In this example, the question is at which pressure the volume per atom of ZrNCl (R-3m) reaches 17.19 Å³, within 0.07 Å³. To answer it, we run calculations with PET-OMat-S+D3(BJ) in UPET 0.3.1. You cannot pick any value you like here. Runs are possible at 0, 1.5, 3, 4.5 and 6 GPa, and at no other settings.

To begin, a run at 1.5 GPa yields 16.62 Å³.

So far the value is too low. Since pressure lowers the volume per atom, the next setting should lie on the side this points to, so we try 0 GPa. It gives 17.15 Å³.

Since this lies within the tolerance, no further runs are needed.